Matching a required minimum direct gap within a set of crystals that contain silicon

This entry documents a search among 10 crystals that contain silicon for a minimum direct gap of 3.1 eV (tolerance 0.2 eV), evaluating candidates individually with SCAN in VASP. The crystal structures were relaxed beforehand with r2SCAN.

The mean atomic mass of each candidate is already known and is listed below.

| candidate | mean atomic mass (u) |
|---|---|
| Si4Ge (I-4m2) | 36.99 |
| Si4Sn (I-4m2) | 46.21 |
| SnSiO4 (Pnc2) | 35.13 |
| SiGeSnSe6 (Cc) | 77.03 |
| Zr2HfSiO8 (C2/m) | 43.08 |
| CaLi2SiO4 (I-42m) | 18.25 |
| CdSi2SnO6 (C2/c) | 38.33 |
| SiGeO4 (Ima2) | 27.45 |
| TiSiO4 (Pmc2_1) | 23.32 |
| SiGeO4 (Pnc2) | 27.45 |

In earlier results for crystals that contain silicon, the minimum direct gap was mostly smaller when the mean atomic mass was higher. This tendency is used to select among the candidates.

The first candidate is SiGeO4 (Ima2), with a minimum direct gap of 4.9 eV. To bring the result down, a crystal with a higher mean atomic mass is chosen, namely Zr2HfSiO8 at 43.08 u, and it yields 3.0 eV. The result is close enough to 3.1 eV, so this is the crystal that was looked for. The search took two runs.